Which of 10 crystals of space group Pm has a Young's modulus of 238.75 GPa, within 9.00 GPa? We calculate the Young's modulus with PET-OMat-S in UPET, one candidate at a time. The table below collects the mean nearest-neighbour distance of the candidates, taken from earlier calculations.

```
candidate    mean nearest-neighbour distance (Å)
Al2GaIn3As6                                2.529
ZrSiC2                                     2.003
FeMoBiP                                    2.449
NbCrW2AsP                                  2.551
HfNi3Si3Ge                                 2.395
ScIn3N4                                    2.148
In3AsP2                                    2.594
AlGa2InAsP3                                2.417
Al2BiSb                                    2.721
Hf2Nb2CN3                                  2.214
```

The choice of candidate is guided by earlier results for crystals of space group Pm, in which a larger mean nearest-neighbour distance mostly came with a lower Young's modulus.

The search starts with Hf2Nb2CN3, which gives 369.49 GPa. That is too high. Moving to a larger mean nearest-neighbour distance, we take Al2GaIn3As6, whose mean nearest-neighbour distance is 2.529 Å. Its result is 76.81 GPa. The linear estimate from the last two results is a mean nearest-neighbour distance of about 2.355 Å. The closest remaining candidate is HfNi3Si3Ge, with 2.395 Å, and it yields 130.89 GPa. The search ends without finding the crystal. As the rule guiding the search and the results so far suggest, its mean nearest-neighbour distance should be between 2.214 Å and 2.395 Å. No candidate that has not yet been tried lies in this interval. Of the crystals computed, HfNi3Si3Ge gave the closest value, 130.89 GPa.